Calculations with PBEsol in VASP 6.6.1 are used to find the pressure at which the density of ZnS (zinc blende) comes to 4.36 g/cm³, within 0.01 g/cm³. For this question the available settings are 0, 1.5, 3 and 4.5 GPa. No other values can be computed.

A first run is made at 1.5 GPa. It gives 4.28 g/cm³. It is known that pressure raises the density. As the value obtained so far is too low, the search moves to 3 GPa, and the result there is 4.36 g/cm³. The target, 4.36 g/cm³, is reached within the tolerance, so the search ends.